Tuning the mean nearest-neighbour distance of CoCu3 (Cmmm) through the biaxial strain in the (001) plane

This search aims to find the biaxial strain in the (001) plane at which CoCu3 (Cmmm) attains a mean nearest-neighbour distance of 2.44 Å, to within 0.01 Å, using PET-OMat-S calculations in UPET 0.3.1. Only the settings -1.5, 0, +1.5 and +3 % were available for the calculations, and any answer must be drawn from them.

Starting at 0 %, the calculation returns 2.49 Å. The value is too high. Because one run cannot indicate the direction, a second one at +1.5 % is needed, and it gives 2.46 Å.

Drawing a straight line through the last two results places the target near +2.5 %. The run at +3 %, the nearest possible setting, gives 2.44 Å. This meets the target of 2.44 Å within the tolerance, and the search stops.